The search covers 8 crystals that contain niobium, of which one with a maximum atomic spin moment of 1.14 μB, to within 0.04 μB, is required. Each candidate is calculated individually with PBE in CP2K. Prior to these calculations, all structures were relaxed with PBE+D3(BJ).

Previous calculations supply the following values of the density of states near the Fermi level for the candidates.

\begin{tabular}{lrr}
\hline
candidate & structure & DOS within 0.2 eV of the Fermi level (states/eV per atom) \\
\hline
NbVAs2Br2 & Cm & 0.664 \\
NbReS4 & P-6m2 & 0.706 \\
NbVS4 & P-6m2 & 0.931 \\
NbCrS4 & Cm & 0.428 \\
NbVSe2S2 & P-6m2 & 0.701 \\
NbFeS4 & P-6m2 & 0.920 \\
NbVSnS6 & Cm & 0.389 \\
NbFeS4 & P3m1 & 1.109 \\
\hline
\end{tabular}

Among crystals that contain niobium, a higher density of states near the Fermi level has in earlier results mostly gone together with a smaller maximum atomic spin moment. The search draws on this tendency.

The first calculation, for NbVSe2S2, gives a maximum atomic spin moment of 0.96 μB. Since the value falls short of the target, the next candidate should have a lower density of states near the Fermi level. The choice falls on NbVAs2Br2 (0.664 states/eV per atom), which gives 1.12 μB. Accordingly, this is the crystal that was looked for, and no further candidates need be examined.